**The strain along [110] under uniaxial stress at which CaTiO3 (I4/mcm) reaches the wanted band gap**

The question was at which strain along [110] under uniaxial stress the band gap of CaTiO3 (I4/mcm) reaches 4.427 eV, to within 0.005 eV. I've tried to answer it with evGW0@r2SCAN calculations in VASP. The crystal structures themselves come from an earlier relaxation with HSE06. We can run at -1.5, -0.75, 0, +0.75 and +1.5 %, but not at anything in between or beyond those.

I started at +1.5 %, which gave 4.343 eV. The opening run took the setting at one limit of the range and fell short. Every remaining candidate therefore lay on one side, and +0.75 % came next, giving 4.388 eV. Fitting a straight line to the last two runs points to about +0.10 %. The run at 0 %, as close to that as the settings allow, gave 4.418 eV. Since the value moved towards the target without reaching it, I carried on in the same direction to -0.75 %, which gave 4.442 eV. So the search ends without a match. The target, 4.427 eV, falls between the results for the neighbouring settings -0.75 % and 0 %, and neither is within the tolerance. The closest result is 4.418 eV, for 0 %. On a straight line between the two, the target would be met at about -0.28 %.